### Search among crystals with the zinc-blende structure for a wanted refractive index

One candidate at a time, the refractive index is calculated with r2SCAN+D3(BJ)-ATM in the unnamed plane-wave code until one of 9 crystals with the zinc-blende structure gives 3.07 within 0.03. Candidates and their band gap from prior calculations:

| candidate | band gap (eV) |
|---|---|
| BAs | 1.367 |
| BN | 5.009 |
| BP | 1.399 |
| ZnS | 2.754 |
| ZnTe | 1.861 |
| GaP | 1.830 |
| AlP | 1.909 |
| ZnSe | 1.920 |
| BSb | 0.849 |

Guide for the search: in crystals with the zinc-blende structure, earlier results pair a larger band gap mostly with a lower refractive index.

1. The first candidate, BP, gives 2.96.
2. A smaller band gap should raise the result. Candidate BSb (0.849 eV) gives 3.28.
3. The last two results, joined by a straight line, place the target near a band gap of 1.210 eV. Of the remaining candidates, BAs (1.367 eV) is closest. Result 3.05.

That matches the target within tolerance. The search ends with this crystal.